**The biaxial strain in the (100) plane at which LiSbSe2 (I4_1/amd) reaches a target strain normal to the plane**

We ask at which biaxial strain in the (100) plane the strain normal to the plane of LiSbSe2 (I4_1/amd) reaches -0.205 %, within 0.040 %. We answer this with PBEsol calculations in VASP 6.6.1. Calculations are available only at -1.5, -0.75, +0.75 and +1.5 %.

The first run, at +1.5 %, gives -0.379 %.

The result to date is too low. The next step follows from the fact that a crystal that is stretched in a plane usually gets thinner across it. Setting +0.75 % gives -0.183 %.

The search is complete after two runs, as this result lies within the tolerance.